On the choice of share of B replaced by C that gives TaZnB4 (Pmmm) a desired lattice parameter a

This section follows a search for the share of B replaced by C that gives TaZnB4 (Pmmm) a lattice parameter a of 3.058 Å, within 0.003 Å, the lattice parameter a being calculated with r2SCAN in the unnamed plane-wave code. The search is confined to the settings 0, 3.12, 6.25 and 12.5 %, since these are the only ones at which a run can be made.

We begin at 6.25 %, where the calculation gives 3.030 Å. The value so far lies below the target, but one run alone does not reveal the direction in which to move, so a second is made at 12.5 %, giving 2.995 Å.

On a linear estimate based on the last two runs the target lies at roughly 1.2 %. Of the settings available, 0 % comes closest, and there the result is 3.060 Å. The result falls within the tolerance of the target, and the search is complete after three runs.